Selecting among crystals that contain vanadium by density of states near the Fermi level

Calculations with PBE in Quantum ESPRESSO are used to find, among 13 crystals that contain vanadium, one whose density of states near the Fermi level is 0.99 states/eV per atom within 0.03 states/eV per atom. Candidates are taken one at a time.

Previous calculations give the volume per atom for each of the candidates. These values are set out in the table that follows.

| candidate | structure | volume per atom (Å³) |
|---|---|---|
| Nb2V3C5 | I4/mmm | 10.0 |
| V2GaN | P6_3/mmc | 11.8 |
| LaV2AgO6 | P4/mmm | 11.4 |
| Nb3VCN3 | Pmm2 | 10.5 |
| TiVC2 | R-3m | 9.5 |
| VWCN | R3m | 9.9 |
| TiVWN3 | Amm2 | 9.6 |
| Ta2VN3 | P-6 | 10.8 |
| VSi | rock salt | 14.6 |
| ZrVN2 | P-6m2 | 10.3 |
| Sr2ScVO6 | P4/mmm | 12.6 |
| TiVSi2 | Pmmm | 13.8 |
| V2AlCu | P3m1 | 13.6 |

The choice is guided by earlier results for crystals that contain vanadium: within that group, those with a larger volume per atom mostly show a higher density of states near the Fermi level. First, Ta2VN3 is calculated, giving a density of states near the Fermi level of 0.19 states/eV per atom. The value is too low. A crystal with a larger volume per atom is taken next, VSi (14.6 Å³), and gives 1.00 states/eV per atom. The search therefore ends here, after two runs, with this crystal as the answer.